Finding the pressure that gives SiGe2 (Imm2) the minimum direct gap we want

The question was at which pressure the minimum direct gap of SiGe2 (Imm2) reaches 0.912 eV, within 0.006 eV. I answered it with PBEsol calculations in VASP 6.6.1. Only 0, 2, 4 and 8 GPa are available as settings for these runs.

Starting at 8 GPa, the calculation gave 0.855 eV. Because the starting run was at the edge of the settings and fell short, the candidates narrowed to one side. Running 2 GPa gave 0.938 eV. A linear estimate from the last two runs gives about 3.9 GPa. Running at 4 GPa, the nearest setting available, gave 0.910 eV. With that, the target of 0.912 eV is met within the tolerance, and the search is done.

In case it helps, the table below has each of these runs, in the order they were made.

| pressure (GPa) | minimum direct gap (eV) |
|---|---|
| 8 | 0.855 |
| 2 | 0.938 |
| 4 | 0.910 |